The search looked for a Fermi velocity of 5.29 ×10⁵ m/s, within 0.30 ×10⁵ m/s, among 17 crystals of two elements. Each candidate was calculated in turn in SIESTA 5.4.2 at the PBE level. The calculations used structures previously relaxed with LDA. The following table gives the known mean atomic mass of each candidate.

| candidate | structure | mean atomic mass (u) |
|---|---|---|
| NiCu | P4/mmm | 61 |
| TaRe | Cmmm | 184 |
| CrP | NiAs type | 41 |
| NiRu | C2/m | 80 |
| FePt | CsCl type | 125 |
| CuSn | NiAs type | 91 |
| VMn | CsCl type | 53 |
| CuPt | R-3m | 129 |
| MnIr | P4/mmm | 124 |
| NiCu3 | R-3m | 62 |
| WN | WC type | 99 |
| CoIr | R-3m | 126 |
| AlAu2 | I4/mmm | 140 |
| GePb | R-3m | 140 |
| FeNi3 | Cu3Au type | 58 |
| Ge3C | P3m1 | 57 |
| AlRu | CsCl type | 64 |

Among crystals of two elements, a higher mean atomic mass had mostly gone with a higher Fermi velocity in earlier results. The choice was guided by this.

First, CuPt was taken, giving a Fermi velocity of 6.55 ×10⁵ m/s.

The result was too high, so a crystal with a lower mean atomic mass was taken next: MnIr, whose mean atomic mass is 124 u. It gave 5.19 ×10⁵ m/s.

The crystal therefore met the requirement, and the search stopped here.